At what pressure does the lattice parameter a of GeO2 (rutile) reach 4.4250 Å, to within 0.0030 Å? We answer this with rigid-ion Morse calculations in LAMMPS. Since calculations could be done at 0, 2.5, 5, 7.5 and 10 GPa only, the question must be answered among these values.

We begin at 2.5 GPa and obtain 4.4117 Å. 0 GPa is the next choice: the value is too low, and pressure usually shortens the lattice parameters. It yields 4.4263 Å. This lies within the tolerance, so 4.4250 Å counts as reached after two runs in total. Interpolation between the calculated points puts the setting for exactly 4.4250 Å at about 0.22 GPa.